Search among crystals that contain oxygen for a given transverse speed of sound

This entry seeks a crystal with a transverse speed of sound of 3.6 km/s, within 0.1 km/s, among 12 crystals that contain oxygen. Each candidate is calculated in turn with MACE-MPA-0, using MACE.

The known mean atomic masses of the candidates are as follows.

| candidate | structure | mean atomic mass (u) |
|---|---|---|
| Ti3NbO8 | Pmm2 | 30.4 |
| SiO2 | I-42d | 20.0 |
| ScAl2InO6 | R3 | 31.0 |
| MgZn3Cd2O6 | P1 | 45.1 |
| Sr2SnPbO6 | Fm-3m | 59.7 |
| Ba2Zr3SnO9 | P4/mmm | 54.1 |
| Ba2HfNbO6 | Fm-3m | 64.2 |
| NaSr2BrO6 | Fm-3m | 37.4 |
| Ta2SbAsO8 | P1 | 57.2 |
| LaO | rock salt | 77.5 |
| HfAl2GeO6 | P4/mmm | 40.1 |
| In4AgAu3O8 | Imm2 | 80.4 |

Within crystals that contain oxygen, earlier work shows that a lower transverse speed of sound is mostly found together with a higher mean atomic mass, and candidates are chosen accordingly.

Sr2SnPbO6 is taken first. Its transverse speed of sound is 2.4 km/s. The value lies below the target, so Ti3NbO8, whose mean atomic mass of 30.4 u is lower, is calculated next, giving 3.0 km/s. The result falls short of the target. The next candidate is therefore SiO2, whose mean atomic mass is lower at 20.0 u, and it yields 3.8 km/s. The mean atomic mass of the wanted crystal should lie between 20.0 u and 30.4 u, on the evidence of the results so far and the rule behind the search. No untried candidate is to be found there, so the search stopped after three runs. The nearest result was 3.8 km/s, for SiO2.